Determination of the share of In replaced by Al at which MgIn2S4 (spinel) attains a target lattice parameter a

It was to be determined at which share of In replaced by Al the lattice parameter a of MgIn2S4 (spinel) comes to 10.416 Å within 0.030 Å. Calculations were performed with VASP 6.6.1 at the PBE level. For this search, computations are limited to the settings 0, 25, 50, 75 and 100 %.

At 0 %, a value of 10.887 Å was obtained in the first run. A value above the target was obtained in the first run, which used a setting at one end of the range. The search is therefore continued on the one remaining side, with 25 %. The result is 10.727 Å. A straight line through the last two runs reaches the target at about 74 %. The nearest available setting, 75 %, was used next and gave 10.401 Å. The target of 10.416 Å is thus met within the tolerance, and the search is ended after three runs.